The density of PtSnS4 (P-3m1) as a function of biaxial strain in the (0001) plane

For PtSnS4 (P-3m1), we need the biaxial strain in the (0001) plane at which its density comes to 6.063 g/cm³ within 0.004 g/cm³. We find it with PBE+D3(BJ) runs in VASP. Any run has to use one of -1, 0, +1 and +2 %.

At 0 %, the first result is 6.089 g/cm³.

It is known that stretching a crystal usually lowers its density. As the current value is too high, the search moves to +1 % and obtains 6.062 g/cm³.

Since this falls within the tolerance, no further run is needed.

Exactly 6.063 g/cm³ should lie near +0.96 %, by interpolation between the runs.